Selecting by electron affinity among films that contain phosphorus

I sought, among 9 films that contain phosphorus, a crystal with an electron affinity of 4.2 eV within 0.1 eV. The electron affinity was computed with PBE in Quantum ESPRESSO, one candidate at a time. The following table summarises the band gap of each candidate, taken from calculations carried out earlier.

| candidate | crystal structure | film | band gap (eV) |
|---|---|---|---|
| GaAlP2(11-20) | P3m1 | 3.9 Å | 2.10 |
| Al2GaAs2P(010) | Cm | 8.0 Å | 1.21 |
| Al5SbAs3P(11-20) | R3m | 8.2 Å | 0.96 |
| Al2GaAsP2(010) | Imm2 | 3.9 Å | 1.88 |
| Al4AsP3(11-20) | R3m | 9.8 Å | 0.94 |
| In2SbP(11-20) | R3m | 8.9 Å | 0.84 |
| Al3AsP2(010) | Imm2 | 17.8 Å | 1.00 |
| Ga2In3As3P2(11-20) | R3m | 4.2 Å | 1.69 |
| Ga3In2P5(010) | Cm | 4.0 Å | 1.88 |

For films that contain phosphorus, previous results indicate that the electron affinity is mostly smaller when the band gap is larger. This tells me which candidate to take next.

A first calculation, for Ga3In2P5(010), gives 3.6 eV. Since the value falls short of the target, the next candidate should have a smaller band gap. I chose Al5SbAs3P(11-20) (0.96 eV) and obtained 4.2 eV. This crystal is the one sought, and two runs were enough to find it.